The task is to find the biaxial strain in the (001) plane that brings the mean nearest-neighbour distance of Sr2HfRuO6 (C2/m) to 2.1345 Å, within 0.0009 Å. Each run uses MACE-MPA-0 in MACE. Runs are possible at -2, -1, 0, +1 and +2 % only.

A first run at 0 % returns 2.1320 Å.

The current value is too low. It is known that stretching a crystal usually moves its atoms apart. This points the search to +2 %, and the run there gives 2.1414 Å.

A linear estimate from the last two runs puts the target near +0.5 %. The run at +1 %, the closest setting available, gives 2.1365 Å.

Between the neighbouring settings 0 % and +1 % the result passes 2.1345 Å, yet neither setting reaches the tolerance. The search reports +1 % as the closest, with 2.1365 Å, and estimates from a straight line that the target lies at about +0.6 %.